## PbTiO3 (P4mm): locating the strain along [001] under uniaxial stress that yields a chosen minimum direct gap

Using G0W0@PBE in ABINIT, runs on PbTiO3 (P4mm) are made at several values of strain along [001] under uniaxial stress until the minimum direct gap comes to 4.404 eV, within 0.004 eV. The geometries were not relaxed in these calculations but taken from an earlier relaxation with PBE. The accessible settings are limited to -0.8, 0, +0.8 and +1.6 %, and the answer is therefore confined to these values.

Starting at -0.8 %, the calculation yielded 4.433 eV.

Because the first run was made at the extreme setting and its result was too high, the search can proceed in one direction only. The run at +0.8 % followed and gave 4.381 eV.

A linear estimate from the last two results places the target near +0.09 %. The run at 0 %, the closest setting available, gave 4.406 eV.

The result agrees with the target of 4.404 eV within the tolerance, so no further runs are needed. The search took three runs.